**Screening crystals of two elements for a target elastic constant C11**

The search covers 10 crystals of two elements for an elastic constant C11 of 51.0 GPa ± 4.0 GPa. Each candidate is calculated separately with r2SCAN+D3(BJ) in VASP. The table lists the volume per atom of every candidate, taken from earlier calculations.

```
candidate     structure  volume per atom (Å³)
Al2Au      antifluorite                17.788
Sr2Si      antifluorite                36.420
HfSe2         CdI2 type                25.084
ZrTe2         CdI2 type                30.733
In2Au      antifluorite                23.228
Ca2Si      antifluorite                30.123
Mg2Si      antifluorite                20.720
Ba2Si      antifluorite                42.364
SiC         zinc blende                10.226
SrS           rock salt                27.189
```

For crystals of two elements, earlier results link a larger volume per atom to a lower elastic constant C11 in most cases. This trend guides which candidate comes next. The first candidate is SiC, with an elastic constant C11 of 418.9 GPa. The result is above target. Next is Ba2Si, with a larger volume per atom of 42.364 Å³, giving 52.0 GPa. This is close enough to 51.0 GPa. The crystal sought has been found after two runs.